Which of 10 crystals that contain indium has an estimated Vickers hardness of 4.6 GPa, to within 0.1 GPa? Each candidate is calculated in turn with LDA in CP2K 2026.2.

Earlier calculations give the following formation energy for the candidates:

| candidate | formation energy (eV/atom) |
|---|---|
| AlIn2SbAs2 (P3m1) | -0.19 |
| InBP2 (R3m) | 0.13 |
| AlIn2Sb2As (P3m1) | -0.17 |
| In4AsP3 (I-42m) | -0.22 |
| GaIn3Sb2As2 (Pmm2) | -0.14 |
| AlGaInP3 (P3m1) | -0.40 |
| AlGaInN3 (P3m1) | -0.83 |
| GaIn2AsP2 (I-4m2) | -0.25 |
| Al2In2SbAsP2 (Pmm2) | -0.30 |
| GaIn2Sb3 (P3m1) | -0.11 |

Among crystals that contain indium, a higher formation energy has mostly gone with a lower estimated Vickers hardness in earlier results. The search uses this to pick the next candidate. The first candidate is GaIn2AsP2, with an estimated Vickers hardness of 5.5 GPa. This is too high, so a crystal with a higher formation energy is tried next: AlIn2Sb2As, whose formation energy is -0.17 eV/atom. It gives 4.0 GPa. The last two results, joined by a straight line, reach the target at a formation energy of approximately -0.20 eV/atom. The next candidate is therefore AlIn2SbAs2 (-0.19 eV/atom), giving 4.1 GPa. Too low, so In4AsP3 is chosen next for its lower formation energy of -0.22 eV/atom. Its result is 4.9 GPa. The search ended without a match. Going by the results so far and the rule that guided the search, the wanted crystal should have a formation energy between -0.22 eV/atom and -0.19 eV/atom, but none of the untried candidates falls within that range. The closest result was that of In4AsP3, at 4.9 GPa.